The task is to find the pressure that gives TiTa2NbO8 (Immm) a lattice parameter b of 6.7504 Å. The result may differ from the target by 0.0030 Å. Each run uses PBEsol in SIESTA. The available settings are limited to 0, 2, 4 and 6 GPa.

The search starts at 0 GPa. The result is 6.7663 Å.
The last value was too high. It is known that pressure usually shortens the lattice parameters. We therefore try 2 GPa. With this setting the result is 6.7492 Å.
That meets the target of 6.7504 Å. No further runs are needed.
Exactly 6.7504 Å would lie at about 1.86 GPa. This follows from interpolating between the runs.